At which biaxial strain in the (001) plane does the volume per atom of Ba2Zr2N3F3 (P4mm) reach 17.42 Å³, within 0.01 Å³? Calculations with PBE in VASP 6.6.1 answer this. The settings available for runs are -1.5, -1, -0.5 and 0 %, and no others.

First run: at 0 %, the value is 17.56 Å³. The current value is too high. The next setting follows from physics, because stretching a crystal usually gives it more volume. We choose -1 %. It yields 17.41 Å³. This is close enough to the target of 17.42 Å³. The search is complete. Exactly 17.42 Å³ would fall at about -0.933 %, interpolated between the runs.